Candidates are calculated one after another until one has a transverse speed of sound of 2.2 km/s, within 0.1 km/s. The pool holds 11 crystals that contain magnesium. The method is PBEsol in GPAW 26.7.0.

For each candidate, the mean atomic mass is known in advance:

| candidate | mean atomic mass (u) |
|---|---|
| KMgSb (P4/nmm) | 61.72 |
| Mg3As2 (P-3m1) | 44.55 |
| Mg3Ni (Cu3Au type) | 32.90 |
| MgZnTeSe (Pmm2) | 74.06 |
| MgSnN2 (R-3m) | 42.76 |
| MgGeN2 (R3m) | 31.24 |
| Mg2InAgSe4 (I-42m) | 73.40 |
| MgAgBi (half-Heusler) | 113.72 |
| Mg3CdTe4 (P-43m) | 86.97 |
| Mg2TeS (Cm) | 52.07 |
| Mg2Cd2SeS3 (Amm2) | 56.07 |

This search draws on earlier results for crystals that contain magnesium. In those, the transverse speed of sound was mostly lower when the mean atomic mass was higher. The next candidate is chosen accordingly.

For Mg3CdTe4, the first candidate, the transverse speed of sound is 1.7 km/s.

A result that is too low calls for a lower mean atomic mass. The candidate MgZnTeSe has 74.06 u. It yields 2.0 km/s.

The last two results, joined by a straight line, suggest a mean atomic mass of about 65.45 u. Among those left, KMgSb (61.72 u) is closest, and it gives 2.2 km/s.

This result meets the target of 2.2 km/s. The search ends with this crystal.